**Strain along [100] under uniaxial stress as a control of the band gap in GeSn3O8 (C2/m)**

For GeSn3O8 (C2/m), we seek the strain along [100] under uniaxial stress giving a band gap of 0.97 eV, with a tolerance of 0.01 eV, from MS2 calculations carried out in VASP. Structural relaxation had been carried out with PBE before the present calculations. Calculations are available only at -4.5, -3, -1.5 and 0 %.

The first run, at 0 %, gives 0.92 eV. At the extreme setting the first result was too low, which leaves settings on one side only. The next run, at -1.5 %, gave 0.97 eV. The result meets the target of 0.97 eV within the tolerance, ending the search after two runs.